## Going through crystals that contain sulfur to hit a chosen longitudinal speed of sound

Which of these 12 crystals that contain sulfur has a longitudinal speed of sound of 4.34 km/s, within 0.07 km/s? We find out by calculating longitudinal speed of sound for one candidate after another with SevenNet-l3i5 in SevenNet. Earlier calculations give us the volume per atom for each candidate, listed here:

\begin{tabular}{lrr}
\hline
candidate & structure & volume per atom (Å³) \\
\hline
AlGa3TeSeS2 & P1 & 26.9 \\
Ag2HgSnS4 & Ama2 & 25.6 \\
Ca4Zr4S11O & P1 & 21.8 \\
MgCd2S3 & P3m1 & 25.1 \\
In2Ag2S3O & Pm & 20.9 \\
Pb3SeS2 & I4/mmm & 28.1 \\
HfSn3Se2S6 & C2 & 25.1 \\
La2HS2F & P-6m2 & 19.1 \\
In2Cu2SeS3 & C2 & 22.6 \\
La4Se3SO4 & Cm & 20.7 \\
ZrSnS4 & Pc & 21.2 \\
Ga2NiSe2S2 & C2 & 22.3 \\
\hline
\end{tabular}

So to pick the next candidate, we lean on what earlier results show for crystals that contain sulfur: those with a larger volume per atom mostly have a lower longitudinal speed of sound.

1. Our first calculation is for La4Se3SO4, and it gives 4.50 km/s.
2. Since the result is above the target, we pick ZrSnS4 with its larger volume per atom of 21.2 Å³. That gives 4.33 km/s.

This one meets the target of 4.34 km/s within the tolerance, which makes it the crystal we were after.